We search 9 crystals of space group P-4m2 that contain germanium for one with a formation energy of -0.9124 eV/atom to within 0.1000 eV/atom, computing each candidate in turn with LDA in VASP. Below, each candidate is given with its volume per atom from prior calculations.

\begin{tabular}{lr}
\hline
candidate & volume per atom (Å³) \\
\hline
SiGeS4 & 20.410 \\
Si2GeC & 14.771 \\
ZrGeO4 & 10.266 \\
Hf4TiSi2GeO16 & 10.988 \\
Ga2FeMoGe2 & 15.173 \\
SiGe3 & 21.828 \\
CdGeBi2 & 26.657 \\
Ti2Pt2SiGe & 16.653 \\
GePb2C & 24.495 \\
\hline
\end{tabular}

Prior data on crystals of space group P-4m2 that contain germanium link a larger volume per atom with a higher formation energy in most cases. This relation directs the search.

1. For SiGe3, the first candidate, the formation energy comes out as 0.0129 eV/atom.
2. The value is too high. Next comes Ti2Pt2SiGe, with a smaller volume per atom of 16.653 Å³, giving -0.9529 eV/atom.

No further candidates need to be examined, since this crystal meets the tolerance.